Search for a wanted band gap among crystals of three elements

The goal is a band gap of 1.92 eV, within 0.20 eV, and the candidates are 9 crystals of three elements. Calculations with HSE06 in VASP are done for one candidate at a time. Before these calculations, the structures were relaxed with r2SCAN.

Each candidate's mean atomic mass is already available and is shown in the table below.

| candidate | structure | mean atomic mass (u) |
|---|---|---|
| Y4Sb2Se3 | P-43m | 92.9 |
| Ti2GeO6 | C222 | 29.4 |
| ZrPdGe | half-Heusler | 90.1 |
| Ga2AsP | R3m | 61.3 |
| Ga4SbAs3 | Cm | 78.2 |
| Na2TeO3 | P-3 | 36.9 |
| CdSnP2 | I-42d | 73.3 |
| ZrPdSi | Pnma | 75.2 |
| TiFe2Si | Heusler | 46.9 |

The selection is guided by a trend seen in earlier results for crystals of three elements: a higher mean atomic mass mostly comes with a smaller band gap.

We start with ZrPdGe, which gives 0.89 eV.

Since the value is too low, the next choice is Ga4SbAs3, with a lower mean atomic mass of 78.2 u. The result is 0.87 eV.

Against expectation, Ga4SbAs3 lies further from the target. The mean atomic mass alone does not decide the outcome, so the search goes on. Since the value is too low, the next choice is Ga2AsP, with a lower mean atomic mass of 61.3 u. The result is 1.89 eV.

This crystal meets the requirement, and the search ends here.